The band gap of crystals of three elements: a search for a set value

Which of 10 crystals of three elements has a band gap of 2.71 eV, within 0.09 eV? We calculate the band gap for one candidate at a time, with G0W0@PBE in VASP 6.6.1. The atomic positions and cells had been relaxed with PBE+D3(BJ) before these runs. For each candidate we already know the mean atomic mass:

```
candidate  structure  mean atomic mass (u)
CaZnCl4         P2/m                  41.2
Al2SeS        P2_1/m                  41.2
TiSnS4          P3m1                  49.1
GaInSe2        P-3m1                  85.6
ZrTiS6            Pm                  41.4
LiInBr4         Cmmm                  73.6
Zn2AsI          P3m1                  83.1
MoTeS         P6_3mc                  85.2
AlInS3            Cm                  47.6
WTeSe         P6_3mc                 130.1
```

We choose the next candidate with a rule from earlier results. For crystals of three elements, the band gap is mostly smaller when the mean atomic mass is higher.

Our first choice is CaZnCl4. The calculated band gap is 6.09 eV.

The result is too high. A crystal with a higher mean atomic mass should help. We choose MoTeS, at 85.2 u, and get 0.66 eV.

A linear estimate through the two most recent results gives a mean atomic mass of about 68.6 u. Of the candidates still available, LiInBr4 lies nearest at 73.6 u, and its result is 3.14 eV.

Linear estimate puts the mean atomic mass at about 75.6 u, so Zn2AsI (83.1 u) is next. It gives 1.03 eV.

This search finds no crystal. The results so far suggest a mean atomic mass between 73.6 u and 83.1 u. The rule of the search suggests the same. But no candidate left to try lies in that range. Of all results, LiInBr4 came closest, at 3.14 eV.